For Hf3N2 (R-3m), the thickness of a film with (11-20) faces is sought at which the mean nearest-neighbour distance equals 2.1687 Å within 0.0020 Å. All runs use PBEsol in the unnamed plane-wave code. Calculations are available only at the following settings: 6.4, 8, 9.6 and 11.2 Å.

At 9.6 Å, the starting point, the result is 2.1569 Å. The result falls short of the target. To find the direction, a second run follows at 11.2 Å and yields 2.1689 Å. With that, the result lies within the tolerance, and the search stops after two runs.